Selection by volume per atom from crystals of space group P3m1

This section searches 12 crystals of space group P3m1 for a volume per atom of 33.39 Å³ ± 0.90 Å³. Calculations use PBEsol in GPAW 26.7.0, one candidate at a time. The following table lists the known mean atomic mass of each candidate.

| candidate | mean atomic mass (u) |
|---|---|
| VMnCS | 37.5 |
| HfSi5Ge6 | 62.9 |
| Li2Ga2InAs | 57.2 |
| Sn2SbI | 121.5 |
| Si3Ge4Sn | 61.7 |
| Zn3Pb3Te5Se | 127.9 |
| InAg | 111.3 |
| ZrHfNb2N4 | 63.9 |
| TaGe2Pb2C | 125.4 |
| GaBPN | 31.4 |
| BeGeP2 | 35.9 |
| SiC5 | 14.7 |

The choice of the next candidate follows a trend seen in earlier results for crystals of space group P3m1: a higher mean atomic mass mostly comes with a larger volume per atom.

Candidate 1: HfSi5Ge6, result 22.42 Å³. This is too low, so a crystal with a higher mean atomic mass is next: InAg, with 111.3 u. It gives 20.24 Å³. With InAg, the search moved away from the target, showing that mean atomic mass is not all that counts. Since the value is below the target, Zn3Pb3Te5Se is chosen for its higher mean atomic mass (127.9 u). Result: 33.69 Å³. The crystal sought has been found, after three runs.